Which of 12 crystals of space group R3m has a density of 6.10 g/cm³, within 0.09 g/cm³? The density is calculated with r2SCAN+D3(BJ) in VASP, one candidate at a time. The table lists the known mean atomic mass of each candidate.

| candidate | mean atomic mass (u) |
|---|---|
| GaBSb2 | 81.01 |
| Sb2TeSeS | 96.43 |
| Hg6PbS7 | 116.80 |
| AlSe | 52.98 |
| Bi2Sb2Se3S3 | 99.46 |
| HfSeS | 96.51 |
| BiSbTeSe2 | 123.26 |
| GaInO2 | 54.14 |
| WMo3Se4S4 | 76.32 |
| GaTe | 98.66 |
| W3MoS8 | 75.33 |
| AlGaO3 | 28.94 |

The choice draws on earlier results for crystals of space group R3m: there, a higher mean atomic mass usually comes with a higher density.

The first run, on W3MoS8, yields 6.98 g/cm³.

A lower mean atomic mass should lower the result, so AlSe (52.98 u) follows and gives 3.54 g/cm³.

A higher mean atomic mass should raise the result, so GaInO2 (54.14 u) follows and gives 6.13 g/cm³.

This is the crystal the search was looking for.